The task is to find, among 11 crystals of space group Fmmm, a crystal with a transverse speed of sound of 3.07 km/s, to within 0.08 km/s. Each candidate is calculated separately with PET-OMat-S in UPET.

The following table gives the mean nearest-neighbour distance of the candidates, taken from earlier calculations.

```
candidate    mean nearest-neighbour distance (Å)
MnFe4Co6Ni5                               2.4747
W4Mo3                                     2.7475
CoNiB                                     2.1199
Rb2Bi3                                    3.4251
Al2Ni3Pt3                                 2.6242
Co7Rh                                     2.4682
W6Mo                                      2.7527
Fe2Pd                                     2.6128
MnFe2                                     2.4380
Mn2Fe3Pd7                                 2.6846
TaNb2                                     2.8607
```

Among crystals of space group Fmmm, a larger mean nearest-neighbour distance has mostly gone with a lower transverse speed of sound in earlier results. The search uses this to choose candidates.

1. The first candidate is MnFe4Co6Ni5. Its transverse speed of sound comes out as 2.94 km/s.
2. This is too low, so the next candidate has a smaller mean nearest-neighbour distance: MnFe2, with 2.4380 Å. It gives 3.10 km/s.

This is the crystal the search was looking for.